# Searching crystals of two elements for a target minimum direct gap

The target is a minimum direct gap of 2.133 eV, within 0.060 eV. There are 9 crystals of two elements to choose from. Candidates are calculated one by one, using AM05 in VASP 6.6.1. A separate method was used for the structures. They were relaxed with PBEsol first. The table below shows the known mean atomic mass of each candidate.

```
candidate           mean atomic mass (u)
GeO2 (P6_422)                      34.88
SiGe (Cm)                          50.36
SnO2 (P6_422)                      50.24
Nb2O5 (Pmmn)                       37.97
Ta2O5 (I4/mmm)                     63.13
SbO2 (C2/c)                        51.25
SiC (R3m)                          20.05
SiGe (zinc blende)                 50.36
SiO2 (P6_422)                      20.03
```

Earlier results for crystals of two elements show a trend. Those with a higher mean atomic mass mostly have a smaller minimum direct gap. This guides the choice.

1. Start with SiGe (Cm). The calculation gives 0.725 eV.
2. The value falls short. So the search moves to a lower mean atomic mass. Next is GeO2, with 34.88 u. It yields 3.094 eV.
3. Use a straight line through the two latest results. It suggests a mean atomic mass of about 41.16 u. The nearest candidate left is Nb2O5, at 37.97 u. It gives 2.873 eV.
4. A straight line through the last two results puts the target at a mean atomic mass of about 48.32 u. Among the crystals left, SnO2 comes nearest, at 50.24 u. It gives 2.117 eV.

This crystal meets the target of 2.133 eV. The search is complete.